The aim is to find the pressure at which PtS (P4_2/mmc) has an elastic constant C11 of 233 GPa, within 2 GPa. The runs were made with PBEsol in Quantum ESPRESSO 7.5. Only the settings 0, 2.5, 5, 7.5 and 10 GPa are available for runs.

A first run is made at 0 GPa. It gives 213 GPa.

A result below the target from the first run, made at an extreme setting, leaves only one side of the range to explore. The search therefore moves to 5 GPa, where the value is 233 GPa.

The result lies within the tolerance, and the search stops here.